## A target band gap among crystals that contain arsenic

Calculations with PBEsol in CP2K 2026.2 are used to find which of 14 crystals that contain arsenic has a band gap of 0.560 eV, within 0.060 eV. They are made for one candidate at a time.

The following table lists the known mean atomic mass of every candidate.

```
candidate       structure  mean atomic mass (u)
Ga2B3As2N3             Cm                  36.4
Li6SbAs            P4/nmm                  29.8
Al6SbAsP4              Pm                  40.2
NbFeAs       half-Heusler                  74.6
PtAs2                Pa-3                 115.0
NiAs2                Pnnm                  69.5
BaSrAs4O12           P2/m                  39.8
GaIn2SbAs2           Imm2                  95.2
Al5GaAs6             P3m1                  54.5
AlIn5Sb3As3          P3m1                  99.3
KGeAsO                R3m                  50.7
Al2AsP             Pmn2_1                  40.0
In5Sb3AsP             R3m                 104.5
AlIn2As2N           I-4m2                  70.1
```

Earlier results for crystals that contain arsenic show that those with a higher mean atomic mass mostly have a smaller band gap. This guides the choice of the next candidate.

Starting with In5Sb3AsP, we find a band gap of 0.000 eV. This is too low, so the next candidate should have a lower mean atomic mass: GaIn2SbAs2, with a mean atomic mass of 95.2 u. It gives 0.000 eV. To bring the value up, we move to a lower mean atomic mass and take NbFeAs, at 74.6 u. The calculation gives 0.530 eV. This crystal is therefore the one we were looking for.